Searching among crystals of space group I-4m2 for a crystal with a chosen maximum zone-centre phonon frequency without LO shift

The aim is to find which of 10 crystals of space group I-4m2 has a maximum zone-centre phonon frequency without LO shift of 337 cm⁻¹, within 30 cm⁻¹, calculating one candidate at a time with MACE-MPA-0+D3(BJ) in MACE.

Listed here is bulk modulus for the candidates, as found in earlier calculations.

```
candidate	bulk modulus (GPa)
ScNbSi2O8	210
In5AsP4	70
ScTaO4	172
AlGa4P5	87
NbAlSi2O8	243
LuNbSi2O8	211
LaNbSi2O8	175
Si4SnC5	207
In5SbAs2P2	60
YNbSi2O8	195
```

In earlier results for crystals of space group I-4m2, bulk modulus and maximum zone-centre phonon frequency without LO shift mostly rise together: a higher bulk modulus goes with a higher maximum zone-centre phonon frequency without LO shift. This guides the choice.

Starting with LaNbSi2O8, the calculation gives 1006 cm⁻¹.

Since the result is above the target, In5SbAs2P2 is chosen next for its lower bulk modulus of 60 GPa. Its result is 307 cm⁻¹.

Here the result is within the tolerance around the target 337 cm⁻¹, so this is the crystal sought.